Searching among crystals that contain zirconium for a chosen volume per atom

The search covers 11 crystals that contain zirconium. The target is a volume per atom of 11.5 Å³ with a tolerance of 0.2 Å³, and each candidate is calculated singly with WC in Quantum ESPRESSO.

The mean atomic mass is already known for every candidate. The table below lists it.

\begin{tabular}{lrr}
\hline
candidate & structure & mean atomic mass (u) \\
\hline
ZrTiC2 & P4/nmm & 40.78 \\
ZrZn2 & cubic Laves & 73.99 \\
ZrRu2Sn & Heusler & 103.02 \\
ZrTiC2 & P4/mmm & 40.78 \\
ZrHfS4 & P-4m2 & 66.33 \\
ZrTaC2 & P4/mmm & 74.05 \\
ZrRu & CsCl type & 96.15 \\
ZrTi5 & P-6m2 & 55.09 \\
BaZr2PbO6 & P4/mmm & 62.30 \\
ZrHfRu4Si4 & P4/mmm & 78.63 \\
SrZrO3 & cubic perovskite & 45.37 \\
\hline
\end{tabular}

For crystals that contain zirconium, those with a higher mean atomic mass have mostly shown a larger volume per atom in earlier results. The choice of the next candidate follows this pattern.

ZrTaC2 is calculated first. The result is 11.8 Å³.

The target lies below this value. The next crystal should have a lower mean atomic mass, and ZrZn2, at 73.99 u, is chosen. Its result is 16.0 Å³.

Contrary to the expected trend, ZrZn2 takes the value further from the target. This shows that the mean atomic mass is not the only factor. The search continues. Since the result is too high, a candidate with a lower mean atomic mass is chosen. ZrTiC2 (P4/mmm) has a mean atomic mass of 40.78 u and gives 11.5 Å³.

With this result the sought crystal is found. The search is complete.